Which of the sheets that contain selenium has the electron affinity I need

Goal: find which of 14 sheets that contain selenium comes to an electron affinity of 5.225 eV, within 0.070 eV. I ran LDA in CP2K, one candidate after another.

From earlier calculations I have the band gap for every candidate:

```json
[
  {"candidate": "In12TeSe10S", "form": "single layer", "band gap (eV)": 1.649},
  {"candidate": "GaBiTe2Se", "form": "single layer", "band gap (eV)": 0.624},
  {"candidate": "Zr3Se2S4", "form": "2 layers", "band gap (eV)": 0.489},
  {"candidate": "GeSnSe4", "form": "single layer", "band gap (eV)": 0.193},
  {"candidate": "ZrSe2", "form": "2 layers", "band gap (eV)": 0.193},
  {"candidate": "MoSe2", "form": "turned 180°, Se over a hollow", "band gap (eV)": 1.242},
  {"candidate": "BiSbTeSe2", "form": "turned 180°, Se over Se", "band gap (eV)": 0.623},
  {"candidate": "Zr2Se3S", "form": "2 layers", "band gap (eV)": 0.239},
  {"candidate": "Al3Se2S", "form": "single layer", "band gap (eV)": 1.978},
  {"candidate": "Sc2TeSeS", "form": "single layer", "band gap (eV)": 0.886},
  {"candidate": "InSbTe2Se", "form": "single layer", "band gap (eV)": 0.483},
  {"candidate": "Bi2Sb4Te3Se6", "form": "2 layers", "band gap (eV)": 0.422},
  {"candidate": "Mo2Te3Se", "form": "2 layers", "band gap (eV)": 0.754},
  {"candidate": "Ga3SeS2", "form": "single layer", "band gap (eV)": 2.167}
]
```

In earlier results for sheets that contain selenium, the electron affinity is mostly smaller when the band gap is larger. This trend guides the choice.

For Zr3Se2S4, the first one I calculated, the electron affinity is 5.571 eV. That is too high, so next is a crystal with a larger band gap: Mo2Te3Se, with 0.754 eV. It gives 3.926 eV. Since the result is below the target, I picked BiSbTeSe2, with a smaller band gap of 0.623 eV. Its result is 4.843 eV. After three runs, the search ends without a match. Going by the results so far and the rule I used to pick candidates, the crystal I am after should have a band gap between 0.489 eV and 0.623 eV, but none of the untried candidates falls in that range. The closest I got was Zr3Se2S4, at 5.571 eV.